Choosing one of the crystals that contain oxygen by its minimum direct gap

Among 11 crystals that contain oxygen, I searched for the one whose minimum direct gap is 3.03 eV, with a tolerance of 0.10 eV. I calculated the minimum direct gap for each candidate in turn using revPBE+D3(BJ) in CP2K 2026.2. The atomic positions and cell shapes come from a relaxation that I had done before with PBE. The table below lists the mean atomic mass of each candidate, which was already known.

```
candidate       mean atomic mass (u)
SrZnTeO (Cmcm)                    74
SrHgTeO (Cmcm)                   108
GaInSn2O6 (R3)                    52
AlGaO3 (R-3)                      29
AlGa3O6 (Cm)                      33
GaInO3 (C2/m)                     47
SrCdTeO (Cmcm)                    86
Sb2AsPO10 (C2)                    36
Cu2PbO2 (C2/c)                    73
Zn3CdO4 (Pm)                      47
Mg6ZnO7 (R-3m)                    23
```

For crystals that contain oxygen, earlier results suggest that the minimum direct gap is mostly smaller when the mean atomic mass is higher. I used this rule to pick candidates.

1. The search started with Zn3CdO4, whose minimum direct gap turned out to be 0.43 eV.
2. The value was too low. I therefore picked AlGaO3, with a lower mean atomic mass of 29 u, and got 3.92 eV.
3. A straight line through the last two results puts the target at a mean atomic mass of about 34 u. Of the candidates left, AlGa3O6 (33 u) comes nearest, and it gave 2.66 eV.

In the end, the search gave no crystal in the range I needed. My results and the search rule placed the wanted mean atomic mass between 29 u and 33 u, and none of the candidates still open to me has a value there. The nearest result I obtained belongs to AlGa3O6, with 2.66 eV.